Here the question is which of 12 crystals that contain oxygen reaches a minimum direct gap of 0.819 eV within 0.200 eV, answered by calculating one candidate at a time with PBEsol+D3(BJ) in GPAW 26.7.0. All crystal structures were relaxed beforehand with r2SCAN+D3(BJ).

The table that follows gives the mean atomic mass of each candidate, known in advance.

| candidate | structure | mean atomic mass (u) |
|---|---|---|
| TeH2O3 | P1 | 29.60 |
| MgH2O2 | P-3m1 | 11.66 |
| Bi2Te2O | P4/nmm | 137.83 |
| Cu2SO4 | Fddd | 31.88 |
| In2Ge4O11 | P-1 | 40.95 |
| LiHO | P4/nmm | 7.98 |
| AsPO4 | Pnma | 28.32 |
| ZnH2O2 | P-3m1 | 19.88 |
| MgSn5O6 | Cm | 59.49 |
| SbAsO4 | P2_1/m | 43.45 |
| Bi2Se2O | P4/nmm | 118.38 |
| SnO | Pmn2_1 | 67.35 |

The choice of candidates was guided by earlier results for crystals that contain oxygen, in which those with a higher mean atomic mass mostly show a smaller minimum direct gap. The search opens with AsPO4, whose minimum direct gap comes out at 4.910 eV. Too high. A crystal with a higher mean atomic mass is chosen, Bi2Te2O (137.83 u), and gives 0.677 eV. Hence this crystal is the one being looked for, and no further candidates need to be examined.